Which of 12 crystals that contain bismuth has a shear modulus of 37.87 GPa, within 2.00 GPa? To answer this, we run MACE-MPA-0 calculations in MACE, one candidate at a time. Earlier calculations give the formation energy of each candidate, as listed below.

| candidate | structure | formation energy (eV/atom) |
|---|---|---|
| La2AlBiO6 | R-3 | −2.84 |
| Ga3InBiAs3 | Amm2 | −0.20 |
| KHf2BiO6 | Amm2 | −2.85 |
| LaRu2BiO6 | R3 | −1.67 |
| Li2NbBiO6 | R-3 | −1.97 |
| KHf2BiO6 | P4/mmm | −2.77 |
| PtBi | NiAs type | −0.30 |
| Hf12CoAgBi4 | P-62m | −0.17 |
| AlRuBi2O6 | P4/mmm | −1.51 |
| Na2Sn5Bi | I4/mmm | −0.12 |
| La4BiSbO4 | P4/mmm | −2.83 |
| Cs4VBiCl12 | R-3m | −1.63 |

Earlier results for crystals that contain bismuth show that those with a higher formation energy mostly have a lower shear modulus. I use this to guide the choice.

1. We start with La4BiSbO4, whose shear modulus comes out at 30.09 GPa.
2. Since the last value is too low, the next candidate is KHf2BiO6 (Amm2), with a lower formation energy of −2.85 eV/atom. We obtain 70.31 GPa.
3. Because the result is too high, we move to a higher formation energy and choose La2AlBiO6 (−2.84 eV/atom). Its result is 36.62 GPa.

That is close enough to 37.87 GPa, and the search ends with this crystal.